This section describes a search for the pressure that brings the lattice parameter a of Zn3Cd2Te4Se (R3m) to 4.3465 Å, within 0.0030 Å. All runs use Stillinger-Weber in LAMMPS. Runs can be carried out at 0, 0.5, 1, 1.5 and 2 GPa only.

At 0 GPa, the starting point, the calculation returns 4.3611 Å. With the value too high, the relation that pressure usually shortens the lattice parameters determines the side on which to continue. The run at 1 GPa returns 4.3331 Å. From the last two points, a linear estimate puts the target at roughly 0.52 GPa. Using 0.5 GPa, the nearest available setting, the calculation gives 4.3472 Å. This value agrees with the target of 4.3465 Å within the tolerance, so no further run is required.